A search through crystals of space group Cm that contain phosphorus for a specific minimum direct gap

Out of 13 crystals of space group Cm that contain phosphorus, the goal is one with a minimum direct gap of 0.497 eV, within 0.040 eV. Candidates are calculated one after another with PBE in the unnamed plane-wave code.

Earlier calculations give the following volumes per atom for the candidates:

```
candidate   volume per atom (Å³)
Ga3InP4                   22.209
GaIn5P6                   25.443
AlGaIn2P4                 23.476
Al3InSb2P2                26.537
AlGa3B2P6                 17.489
Al2B3P2N3                 10.221
In6AsP5                   27.253
Ga6AsP5                   21.511
Al6SbAs3P2                23.547
GaIn3P4                   25.000
La2TaPO8                  12.691
Ga2AsP                    22.222
GaIn2P3                   24.493
```

Among crystals of space group Cm that contain phosphorus, a larger volume per atom has mostly gone together with a smaller minimum direct gap in earlier results, and we can use that to pick candidates.

1. I started with Ga2AsP, which gives 0.810 eV.
2. To bring the value down, the next candidate needs a larger volume per atom. That is GaIn2P3, with 24.493 Å³, which gives 0.660 eV.
3. A straight line through the last two results puts the target at a volume per atom of about 26.961 Å³. Of the remaining candidates, In6AsP5 comes nearest (27.253 Å³), and it gives 0.259 eV.
4. Fitting a straight line to the last two results gives a volume per atom of about 25.615 Å³. The remaining candidate closest to that is GaIn5P6 (25.443 Å³), and it comes out at 0.534 eV.

So this crystal is the one, found after four runs.